Problem: find the strain along [100] under uniaxial stress for which the volume per atom of TiNbSi4 (F222) is 14.67 Å³, within 0.02 Å³. Method: calculations with PBE, carried out in CP2K 2026.2. Runs are possible at -1.6, -0.8, 0, +0.8 and +1.6 % and at no other setting.

We start at 0 %. The result is 14.51 Å³. It is known that stretching a crystal usually gives it more volume. Since the value so far is too low, this points the search toward +1.6 %, and that setting gives 14.68 Å³.

No more runs are needed, since this result is within the tolerance of the target. For exactly 14.67 Å³, interpolation between the runs gives a setting of about +1.506 %.